I looked for the biaxial strain in the plane normal to [001] at which Be (hcp) has a pressure of -5 GPa, allowing 1 GPa either way, and used r2SCAN in the unnamed plane-wave code for every run. The available settings are -1.74, -0.51, +0.75 and +2.38 %. No runs are possible between or beyond these values.

I began with a run at -0.51 % and got 1 GPa.

The current value is too high. Stretching a crystal lowers the pressure in it, so I chose +0.75 % as the next setting. It gave -2 GPa.

A linear estimate from the last two runs points to about +2.0 %. I used +2.38 %, the closest available setting, and it gave -5 GPa.

Since this lies within the tolerance, no further runs were needed. The search took three runs in total.